The question is which of 10 crystals with the zinc-blende structure has a minimum direct gap of 4.34 eV. A tolerance of 0.20 eV is allowed. Each candidate is calculated one at a time with LDA in the unnamed plane-wave code.

From earlier calculations we have the following shortest interatomic distances.

| candidate | shortest distance (Å) |
|---|---|
| InP | 2.523 |
| BeS | 2.077 |
| MgTe | 2.757 |
| BAs | 2.049 |
| CdTe | 2.775 |
| BN | 1.550 |
| GaAs | 2.426 |
| BeTe | 2.405 |
| BP | 1.944 |
| BeSe | 2.200 |

The choice rests on earlier results for crystals with the zinc-blende structure. There, a larger shortest interatomic distance mostly comes with a smaller minimum direct gap. BeS is calculated first. Its minimum direct gap is 5.49 eV. The result lies above the target. So we move to a larger shortest interatomic distance. BeSe, with 2.200 Å, gives 4.43 eV. The search ends with BeSe. Its value, 4.43 eV, meets the target. It took two runs.